## Tuning the density of states near the Fermi level of Pt (fcc) by strain along [110] under uniaxial stress

This search looks for the strain along [110] under uniaxial stress at which the density of states near the Fermi level of Pt (fcc) hits 1.757 states/eV per atom to within 0.002 states/eV per atom, using PBEsol as implemented in the unnamed plane-wave code. Only 0, +1.5, +3 and +4.5 % are available as settings for a run.

A first calculation at 0 % yields 1.764 states/eV per atom.
The first run sat at one end of the available range and came out too high, so only settings on one side remain. The next run uses +1.5 % and gives 1.758 states/eV per atom.
That meets the target of 1.757 states/eV per atom within the tolerance, so no further runs are needed.